**Search for the pressure that gives InTe (rock salt) the wanted density**

The aim is to find the pressure at which InTe (rock salt) has a density of 7.416 g/cm³ (within 0.020 g/cm³), using PBEsol calculations carried out with Quantum ESPRESSO. Only the settings 0, 1, 2 and 4 GPa were accessible in the calculations.

At 2 GPa, the initial value is 7.188 g/cm³. Given that pressure raises the density, and that the value so far is too low, the next setting is 4 GPa. It gives 7.419 g/cm³. This lies within the tolerance, so the search ends here.